## Locating the share of O replaced by S at which W2MoO9 (Cmmm) reached the desired volume per atom

Calculations with PBEsol in VASP were made to find at which share of O replaced by S the volume per atom of W2MoO9 (Cmmm) would come to 14.64 Å³, with a tolerance of 0.60 Å³. Only the settings 0, 33.3, 66.7, 88.9 and 100 % were open to calculation.

The first run, at 88.9 %, gave 26.11 Å³. The value was too high. Since one run alone did not indicate the direction, a second one followed at 66.7 %, giving 22.61 Å³. A linear estimate from the last two runs placed the target near 16 %. The run was made at the nearest available setting, 0 %, and gave 15.02 Å³. It fell within the tolerance, so the search stopped at this point.